Calculations with HSE06@PBE in GPAW locate the biaxial strain in the (0001) plane at which the minimum direct gap of Ga2InP3 (P3m1) comes to 1.857 eV, accepting a deviation of 0.005 eV. We use crystal structures that were previously relaxed with r2SCAN. We compute this quantity only at -2.25, -1.5, -0.75 and 0 %.

The search begins at 0 %, which yields 1.755 eV. The search starts at one end of the range, where the value turns out too low. The remaining settings all lie on one side, and the run with -1.5 % returns 1.843 eV. The last step goes the right way but not far enough, so we continue to -2.25 %, which gives 1.856 eV. We reach the target at -2.25 %, where the calculation gives 1.856 eV.

The runs appear below in the sequence in which we performed them.

| strain (%) | minimum direct gap (eV) |
|---|---|
| 0 | 1.755 |
| -1.5 | 1.843 |
| -2.25 | 1.856 |